## Search over share of Fe replaced by Co for a target density of states near the Fermi level of TiFe (CsCl type)

The aim is a density of states near the Fermi level of 0.596 states/eV per atom for TiFe (CsCl type), within 0.030 states/eV per atom, and the share of Fe replaced by Co needed for it is determined by calculation (PBE, FLEUR). The structures used here had been relaxed beforehand with PBEsol. Calculations can be carried out only at the following settings: 0, 25, 50, 75 and 100 %.

A first run was made at 75 %, giving 0.835 states/eV per atom. This value is too high, and from a single run the direction of the correction cannot be told, so a second run was made at 100 %. It gave 0.963 states/eV per atom. A linear estimate from the last two runs places the target near 28 %. The closest available setting is 25 %, where 0.583 states/eV per atom was obtained. This agrees with the target of 0.596 states/eV per atom within the tolerance. The search is therefore completed, after three runs.

A summary of all runs is given below, arranged in the order of their execution.

```
share replaced (%)  DOS within 0.4 eV of the Fermi level (states/eV per atom)
75                                                                      0.835
100                                                                     0.963
25                                                                      0.583
```